Search for the share of Ca replaced by Cd that gives CaF2 (fluorite) a target density

The question is at which share of Ca replaced by Cd the density of CaF2 (fluorite) reaches 6.475 g/cm³, within 0.200 g/cm³. Calculations with HISS+SOC in the unnamed code answer it. Only the settings 0, 25, 50, 75 and 100 % are available for runs.

A first run at 0 % gives 3.206 g/cm³. The first run used a setting at one end of the range. Its result was too low. Only settings on one side now remain. The next run uses 25 %. It gives 3.981 g/cm³. The last step went the right way but not far enough. The next run is at 50 %, further on. It gives 4.770 g/cm³.

The direction was right. The step was too short. A run at 75 % follows and gives 5.573 g/cm³. Moving on in the same direction, the next run is at 100 %. The result is 6.391 g/cm³. The tolerance is met. The search concludes with five runs in total.

The table below lists all runs described above, in the order in which they were made.

\begin{tabular}{lr}
\hline
share replaced (\%) & density (g/cm³) \\
\hline
0 & 3.206 \\
25 & 3.981 \\
50 & 4.770 \\
75 & 5.573 \\
100 & 6.391 \\
\hline
\end{tabular}